Using PBEsol in VASP, we look for the biaxial strain in the (0001) plane at which the strain normal to the plane of YAlN2 (P3m1) equals 1.06 % to within 0.20 %. Keep in mind that calculations are available only at -2, -1, +1 and +2 %, so the answer has to be one of these settings.

We start at +2 % and obtain −2.37 %. So far the result is too low. Recall that a crystal that is stretched in a plane usually gets thinner across it. Following that, we try −1 % next and obtain 1.06 %. This meets the target of 1.06 % within the tolerance, so no further runs are needed.